# Searching crystals that contain titanium for a chosen density

Here the question is which of 12 crystals that contain titanium reaches a density of 5.80 g/cm³, within 0.10 g/cm³. The candidates are calculated with PBEsol in the unnamed plane-wave code, one at a time.

The table below gives the known mean atomic mass of each candidate.

| candidate | structure | mean atomic mass (u) |
|---|---|---|
| ZrTi2O | Cmmm | 51 |
| SrTiO3 | R3m | 37 |
| TiTaSi4 | P2/c | 57 |
| TiTaMo2Si4 | Pmm2 | 67 |
| BaCaTi2O6 | Pmm2 | 37 |
| Ti3Au | Pm-3n | 85 |
| TiO2 | rutile | 27 |
| TiV3S8 | Immm | 38 |
| Ti3MoSi4 | Pmm2 | 44 |
| Ti3TaSi4 | Pmm2 | 55 |
| TiTaSi4 | F222 | 57 |
| Ti2Si | P-62m | 41 |

In earlier results for crystals that contain titanium, the mean atomic mass and the density have mostly risen together, so that a higher mean atomic mass usually means a higher density. We follow this pattern when choosing the next candidate.

For the first candidate, SrTiO3, the density is 5.16 g/cm³. Below the target: a higher mean atomic mass is needed, and Ti3MoSi4, at 44 u, gives 5.04 g/cm³. Contrary to the rule of thumb, Ti3MoSi4 takes us further from the target. This shows that the mean atomic mass is not the only thing that matters, and we go on. As the value falls short of the target, a crystal with a higher mean atomic mass is chosen next. This is ZrTi2O, at 51 u, and the result is 5.85 g/cm³. With 5.85 g/cm³, ZrTi2O reaches the target of 5.80 g/cm³, after three runs in all.